**Finding the pressure at which Bi4Te4SeS (C2/m) reaches a target mean nearest-neighbour distance**

The question here is at which pressure the mean nearest-neighbour distance of Bi4Te4SeS (C2/m) reaches 2.94 Å, within 0.01 Å. Calculations with PET-MAD-S 1.6+D3(BJ) in UPET 0.3.1 are used to answer it. Within this work, runs are possible at 0, 2, 4, 6 and 8 GPa and at no other settings.

Starting at 0 GPa, the calculation gives 3.03 Å. It is known that pressure usually brings the atoms closer together. With the present value too high, the next run therefore uses 2 GPa, which yields 3.00 Å. Linear estimation from the last two runs gives about 6.0 GPa. Of the available settings, 6 GPa lies nearest, and it yields 2.96 Å. According to a linear estimate from the last two runs, the target lies near 8.0 GPa. The closest available setting, 8 GPa, gives 2.94 Å. This is within the tolerance, so the search ends here.